This search uses RPBE in SIESTA to find out at which biaxial strain in the (001) plane the maximum zone-centre phonon frequency without LO shift of GaAlSb2 (P-4m2) comes to 322.0 cm⁻¹, within 0.7 cm⁻¹. For this, the options are -3, -2, -1 and 0 %, with nothing outside that list.

Run one is at 0 % and comes out at 313.4 cm⁻¹. Run one used an extreme setting, and its value was too low. That leaves settings on one side only, and −2 % comes next, giving 322.1 cm⁻¹. This result is within tolerance, and the search is done. Interpolated between the runs, the precise target of 322.0 cm⁻¹ corresponds to about −1.98 %.